Search among crystals of space group P3m1 for a crystal with a given minimum direct gap

We search 10 crystals of space group P3m1 for a minimum direct gap of 4.31 eV, within 0.09 eV, with one HSE06 calculation in VASP 6.6.1 per candidate. The known mean atomic mass of the candidates is as follows:

| candidate | mean atomic mass (u) |
|---|---|
| GaAl3N4 | 25.8 |
| GaSiCN | 31.0 |
| ZnS | 48.7 |
| Zn3Se2S | 64.4 |
| CdS | 72.2 |
| MgBeCd2Te4 | 96.1 |
| ZrZnN2 | 46.2 |
| ScBN2 | 20.9 |
| Rb2KNb3O9 | 42.2 |
| AlAgSe2 | 73.2 |

Previous results for crystals of space group P3m1 link a higher mean atomic mass mostly to a smaller minimum direct gap, and the choice is based on this. MgBeCd2Te4 comes first and gives 2.07 eV. Since the result is too low, we turn to a lower mean atomic mass and take Rb2KNb3O9 (42.2 u). It gives 4.31 eV. It is thus the crystal sought, identified after two runs.